One of 9 sheets that contain tellurium is wanted with an ionisation energy of 5.518 eV, within 0.040 eV. Candidates are calculated one at a time with HSE06, using VASP. All values refer to crystal structures that were relaxed beforehand with PBEsol. The table below gathers the band gap of each candidate, taken from earlier calculations.

<table>
<tr><th>candidate</th><th>band gap (eV)</th></tr>
<tr><td>CuTe2Br</td><td>1.9</td></tr>
<tr><td>BiSb3Te3Se3</td><td>0.6</td></tr>
<tr><td>Ga2In4TeSe5</td><td>2.0</td></tr>
<tr><td>WMo2Te6</td><td>1.6</td></tr>
<tr><td>Ge4Te3S</td><td>0.9</td></tr>
<tr><td>Bi6Te6SeS2</td><td>1.5</td></tr>
<tr><td>Bi3SbTe4Se2</td><td>1.2</td></tr>
<tr><td>ScBiTe2Se</td><td>1.3</td></tr>
<tr><td>ZnBiSbTe4</td><td>0.8</td></tr>
</table>

Earlier results for sheets that contain tellurium offer a useful guide: among them, a larger band gap mostly goes with a higher ionisation energy. That pattern shapes the choice of which candidate to try.

First in line is WMo2Te6, with a calculated ionisation energy of 5.130 eV. That is too low, so the next candidate should have a larger band gap: Ga2In4TeSe5, with 2.0 eV. It gives 5.964 eV. Following a straight line through the last two points leads to a band gap of about 1.8 eV. The best match left is CuTe2Br, with 1.9 eV, and the calculation returns 5.879 eV. The search closes here with nothing found. The results so far, read together with the rule that guided each choice, place the wanted band gap between 1.6 eV and 1.9 eV. No candidate left to try lies in that range, and the closest any result came was CuTe2Br's 5.879 eV.